Finding the strain along [0001] under uniaxial stress that gives SiGe (P3m1) the wanted transverse strain

To find at which strain along [0001] under uniaxial stress the transverse strain of SiGe (P3m1) comes to -0.18 %, within 0.04 %, we ran calculations with PET-OMAD-S in UPET 0.3.1. The available settings are limited to -2, -1, +1 and +2 %, and no runs are possible between or beyond them.

The search begins at -2 %. The result is 0.40 %.

With the result too high, the choice of the next setting follows from the fact that a crystal that is stretched in one direction usually shrinks across it. Running -1 % gives 0.19 %.

A linear estimate from the last two runs puts the target at about +0.8 %. We run the nearest available setting, +1 %, and get -0.20 %.

With this result inside the tolerance, the search for -0.18 % is complete after three runs.

The following table gives each run in turn, in the same order as the calculations were done.

```
strain (%),transverse strain (%)
-2,0.40
-1,0.19
1,-0.20
```